### Adjusting the volume per atom of TaMoSe4 (Pmmn) by biaxial strain in the (010) plane

This section describes a search for the biaxial strain in the (010) plane that brings the volume per atom of TaMoSe4 (Pmmn) to 21.2 Å³, within 0.1 Å³. All runs use PBE+D3(BJ) in VASP 6.6.1. Runs can be carried out at -1.5, 0, +1.5 and +3 % only.

The first run, at 0 %, gives 20.4 Å³. With the value too low, the relation that stretching a crystal usually gives it more volume determines the side on which to continue. The run at +1.5 % returns 20.9 Å³.

A linear estimate based on the last two results places the target near +2.4 %. The run is made at the closest available setting, +3 %, and yields 21.4 Å³. The workflow reports no setting within the tolerance. The target of 21.2 Å³ falls between the results for the adjacent settings +1.5 % and +3 %. The smaller deviation occurs at +3 %, which gives 21.4 Å³, and a straight-line interpolation between the two results reaches the target at about +2.4 %.